A value of the share of Sn replaced by Ge is looked for at which the formation energy of MgSn3O4 (single layer) lies within 0.010 eV/atom of -1.531 eV/atom. The calculations are done in VASP with SCAN. Calculations can be run only at the following settings: 0, 33.3, 66.7 and 100 %.

The first run is made at 0 %, and a value of -1.642 eV/atom is obtained.

The search was started at an extreme setting, and the result came out too low. Only one direction is left open. With 66.7 %, the next run yields -1.503 eV/atom.

Since the target falls between the values found at 0 % and 66.7 %, a setting between them is chosen next: 33.3 %. This gives -1.565 eV/atom.

For the target of -1.531 eV/atom, the two neighbouring settings 33.3 % and 66.7 % bracket the value, but each misses it by more than the tolerance. The closest result is therefore taken: -1.503 eV/atom, obtained with 66.7 %. A linear estimate places the target at about 52 %.